Suppose we want a crystal with a density of 4.4 g/cm³, give or take 0.2 g/cm³, among 12 crystals of space group I4/mcm. We calculate the density of the candidates one by one with PET-OMAD-S, using UPET.

We do not need to calculate the mean atomic mass, because it is already known for all candidates, and the table lists it.

| candidate | mean atomic mass (u) |
|---|---|
| NbV4Si3 | 48 |
| NaInTe2 | 98 |
| Ti5SiB2 | 36 |
| NaHF2 | 15 |
| ZnSnTe2 | 110 |
| KAuF4 | 52 |
| NaAlTe2 | 76 |
| Ti5CoSb2 | 68 |
| InAgI2 | 119 |
| TlSe | 142 |
| Ni2B | 43 |
| GaTlSe2 | 108 |

Among crystals of space group I4/mcm, earlier results show that the density is mostly higher when the mean atomic mass is higher. This guided which candidate we tried. First we calculate InAgI2, which gives 6.3 g/cm³. That is too high. The next candidate should have a lower mean atomic mass, so we choose NaAlTe2, with 76 u, and obtain 4.5 g/cm³. That matches the target of 4.4 g/cm³, and so this crystal is the one sought. The search took two runs in total.